Which of 9 crystals that contain niobium has a formation energy of -0.375 eV/atom, within 0.030 eV/atom? I calculate the formation energy with PBE+D3(BJ) in VASP, one candidate at a time.

Here is the mean nearest-neighbour distance of each candidate, as known from previous calculations.

\begin{tabular}{lrr}
\hline
candidate & structure & mean nearest-neighbour distance (Å) \\
\hline
NbW3Se7S & P3m1 & 2.5290 \\
NbAlSb2Cl2 & P2/m & 2.6302 \\
HfNbSn2S8 & Cm & 2.5100 \\
Nb2SeS3 & Pm & 2.4759 \\
NbSn2S6 & P-3m1 & 2.5399 \\
Nb3WSe4S4 & Cm & 2.4857 \\
NbReSn2S8 & Pmm2 & 2.4613 \\
TaNb3Te8 & P2/m & 2.7891 \\
HfNbS4 & P2/m & 2.4845 \\
\hline
\end{tabular}

I choose the candidates using a trend from earlier results: among crystals that contain niobium, the formation energy is mostly higher where the mean nearest-neighbour distance is larger.

For NbSn2S6, the first candidate, I get a formation energy of -0.690 eV/atom. This is too low, so I take a crystal with a larger mean nearest-neighbour distance next: NbAlSb2Cl2, whose mean nearest-neighbour distance is 2.6302 Å. It gives -0.385 eV/atom. This is the crystal I was after, which ends the search.